# Adjusting the band gap of AlInAsP (Pmm2) by varying the strain along [001] under uniaxial stress

The question is at which strain along [001] under uniaxial stress the band gap of AlInAsP (Pmm2) reaches 1.57 eV, within 0.01 eV. Calculations with G0W0@LDA in ABINIT 10.8.3 provide the answer. The underlying structures are those obtained from an earlier relaxation with PBEsol. Only the settings -1.5, 0, +1.5 and +3 % can be examined, as the runs are restricted to these values.

The value obtained at 0 %, the starting point, is 1.50 eV. This is too low, and a single run does not show in which direction to move, so a second calculation is made at +3 %. It gives 1.34 eV. The straight line connecting the two latest results crosses the target at about −1.3 %, and the nearest available choice, −1.5 %, gives 1.56 eV. This is close enough to the target of 1.57 eV, and the search ended after three runs.